Task: find the pressure at which the lattice parameter c of SiGeO4 (Imm2) reached 9.33 Å, within 0.02 Å. Calculations were run with PET-OMat-S in UPET 0.3.1. The runs were limited to 0, 2.5, 5 and 7.5 GPa. No other settings were possible.

The first run, at 0 GPa, gave 9.42 Å.

The value so far was too high. Since pressure usually shortens the lattice parameters, the next run used 2.5 GPa, on the side this pointed to, and gave 9.33 Å. The result lay within the tolerance, so the search stopped there.